**Finding a suitable maximum zone-centre phonon frequency without LO shift among crystals of space group P-3m1**

Among 14 crystals of space group P-3m1, we look for one with a maximum zone-centre phonon frequency without LO shift of 370.3 cm⁻¹, within 20.0 cm⁻¹. The maximum zone-centre phonon frequency without LO shift is calculated with PBEsol using the unnamed plane-wave code, for one candidate after another. We begin with what is already known. Earlier calculations provide the bulk modulus for every candidate, and these values are collected here.

| candidate | bulk modulus (GPa) |
|---|---|
| HfTi2C2N | 267.26 |
| InAg2Au | 103.52 |
| NiPdSn2 | 125.52 |
| CuAg5Sn6 | 77.39 |
| TiMo3N4 | 357.25 |
| Sn3Te2S | 50.86 |
| Hf2TiC3 | 251.41 |
| ScGa2InO6 | 191.03 |
| VWC2 | 345.91 |
| Nb2Mo | 211.37 |
| Ta2VC3 | 330.76 |
| AlGa2Co2 | 153.57 |
| SrSi2Sn2 | 44.97 |
| Sc3Sb2S | 81.17 |

Among crystals of space group P-3m1, earlier results show a general pattern: where the bulk modulus is higher, the maximum zone-centre phonon frequency without LO shift is mostly higher as well. This helps guide the search.

For the first candidate, CuAg5Sn6, the maximum zone-centre phonon frequency without LO shift is 210.1 cm⁻¹.

Below the target: a higher bulk modulus is needed, and NiPdSn2, at 125.52 GPa, gives 245.1 cm⁻¹.

A straight line through the last two results puts the target at a bulk modulus of about 297.69 GPa. Of the remaining candidates, HfTi2C2N comes nearest, with 267.26 GPa, and gives 671.6 cm⁻¹.

Joining the last two results with a straight line points to a bulk modulus near 167.13 GPa. The closest remaining candidate is AlGa2Co2, at 153.57 GPa, which yields 380.1 cm⁻¹.

Since the result lies within the tolerance of the target, this is the crystal we were searching for.